### Finding the pressure that gives LiGe2BiO6 (P4/mmm) a chosen density

We want to find the pressure at which LiGe2BiO6 (P4/mmm) has a density of 7.21 g/cm³, with a tolerance of 0.02 g/cm³. To do this, we run r2SCAN calculations in the unnamed plane-wave code at several settings. The available settings are 0, 3, 6, 9 and 12 GPa. Any answer therefore has to be one of these values.

Our first calculation is at 9 GPa. The result is 7.52 g/cm³. The result so far is too high. Since pressure raises the density, the next setting should lie on the side that corrects this, so we ran 3 GPa, which gave 7.32 g/cm³. A straight line through the last two runs reaches the target at about −0.3 GPa. The nearest available setting is 0 GPa, which gives 7.22 g/cm³. That is close enough to the target of 7.21 g/cm³, and no further runs were needed. In total the search took three runs.

Here are the same runs again as a table, in the order in which they were made.

| pressure (GPa) | density (g/cm³) |
|---|---|
| 9 | 7.52 |
| 3 | 7.32 |
| 0 | 7.22 |